Selection of a crystal from films with (010) faces that contain copper for a set surface energy

To identify which of 16 films with (010) faces that contain copper had a surface energy of 1.93 J/m² within 0.05 J/m², the candidates were calculated individually with EAM in LAMMPS 22 Jul 2025.

Values of the mean nearest-neighbour distance for each candidate were available from earlier calculations and are listed in the following table.

```
candidate	crystal structure	film	mean nearest-neighbour distance (Å)
CuAu(010)	C2/m	5.5 Å	2.583
Al3Cu(010)	C2/m	9.8 Å	2.698
NiCu2Pt(010)	Cm	6.6 Å	2.508
CoNiCu(010)	Imm2	8.8 Å	2.499
Cu3AgPt2(010)	Amm2	7.4 Å	2.587
TiAl4Cu(010)	Amm2	7.9 Å	2.748
Al2Cu(010)	Cmmm	11.6 Å	2.609
NiCu5(010)	Cmmm	5.3 Å	2.525
CoCu5Pt(010)	Cm	6.5 Å	2.498
Al4Cu(010)	Immm	7.7 Å	2.605
CoCuAg(010)	P2_1/m	4.0 Å	2.505
NiCu2(010)	Immm	14.1 Å	2.505
NiCu3(010)	C2/m	3.8 Å	2.498
NiCu4Ag(010)	Cm	5.5 Å	2.533
Co3NiCu(010)	Imm2	5.3 Å	2.485
AlCu3(010)	P2_1/m	5.4 Å	2.509
```

Among films with (010) faces that contain copper, a larger mean nearest-neighbour distance had been found mostly to go with a lower surface energy in earlier results. The search made use of this trend. The first candidate was CoCuAg(010), whose surface energy came out as 1.51 J/m². As the value fell short of the target, the next candidate was Co3NiCu(010), whose mean nearest-neighbour distance was smaller at 2.485 Å. The result was 1.93 J/m². With this result the search was complete, as the crystal met the target.